Target: a change in volume per atom of 1.47 %, within 0.10 %. Candidates: 9 barium-doped crystals. Each is calculated in turn with PBE in GPAW 26.7.0.

The table lists the distance to the site's neighbours of each candidate, taken from earlier calculations.

```
candidate,crystal structure,defect,mean distance to neighbours (Å)
CsHF2,I4/mcm,"Ba-doped, cell of 32 atoms",2.75
TiSnPb2O6,P4mm,"Ba-doped, cell of 40 atoms",2.80
SrGe2,CdI2 type,"Ba-doped, cell of 27 atoms",3.22
KO3,I4/mcm,"Ba-doped, cell of 32 atoms",2.82
NaH,I4/mmm,"Ba-doped, +1% biaxial strain in the (001) plane, cell of 32 atoms",2.62
RbKH2,R-3m,"Ba-doped, cell of 28 atoms",2.76
CsPb2Br5,I4/mcm,"Ba-doped, cell of 32 atoms",3.59
CsKF2,P4/mmm,"Ba-doped, cell of 32 atoms",2.64
RbLuSe2,R-3m,"Ba-doped, cell of 28 atoms",3.34
```

The choice is guided by earlier results for barium-doped crystals: where the distance to the site's neighbours is larger, the change in volume per atom is mostly smaller. The search starts with Ba-doped TiSnPb2O6, which gives 0.66 %. The last result is too low. A smaller distance to the site's neighbours points to Ba-doped CsKF2 (2.64 Å), which gives 1.47 %. This is the crystal that was looked for, so the search ends.